To find the biaxial strain in the (100) plane at which Pb2TeSe (Pmc2_1) has a density of 8.399 g/cm³ (within 0.020 g/cm³), calculations were run with PBEsol using VASP 6.6.1. Within this data set, results can only be looked up at -1.5, 0, +1.5 and +3 %.

The first run, at 0 %, gives 8.240 g/cm³. At this point the value is too low. The search continues on the side given by the fact that stretching a crystal usually lowers its density, which leads to -1.5 % and a result of 8.400 g/cm³. That lies close enough to the target of 8.399 g/cm³, so no further runs are needed.